**Locating the biaxial strain in the (0001) plane at which MoP (WC type) attains a given mean nearest-neighbour distance**

The task is to find the biaxial strain in the (0001) plane that brings the mean nearest-neighbour distance of MoP (WC type) to 2.4311 Å within 0.0010 Å. To this end, calculations were performed with PBEsol in VASP 6.6.1. The runs are restricted to -2, -1, 0, +1 and +2 %, and no other settings are available.

The initial run was made at 0 % and produced 2.4390 Å. Because stretching a crystal usually moves its atoms apart, a value that is too high indicates which side of the range to pursue. The run at -1 % was chosen on that basis and yields 2.4318 Å. The search is therefore complete, having required two runs in total.